The task here is to pick out, from 8 crystals that contain sulfur, one with a volume per atom of 13.93 Å³ to within 0.60 Å³. The volume per atom is calculated one crystal after another, using rSCAN in VASP. For reference, the mean atomic mass of each candidate, known beforehand:

| candidate | structure | mean atomic mass (u) |
|---|---|---|
| CaSnS2 | R-3m | 55.7 |
| ZnS | zinc blende | 48.7 |
| Hg2TeS | P3m1 | 140.2 |
| Mg2Cd2SeS3 | Amm2 | 56.1 |
| TiSO5 | Pnma | 22.8 |
| Sc2SO2 | I4/mmm | 30.8 |
| Sn3Te2S | I4/mmm | 107.2 |
| Ge2SeS | P4/mmm | 64.1 |

Guide for the choice: in earlier results for crystals that contain sulfur, those with a higher mean atomic mass mostly also have a larger volume per atom.

Candidate 1 is ZnS, with a volume per atom of 19.54 Å³. That's too high, so next is a crystal with a lower mean atomic mass: TiSO5, at 22.8 u. It gives 13.63 Å³. This crystal fits the target of 13.93 Å³. The search ends here.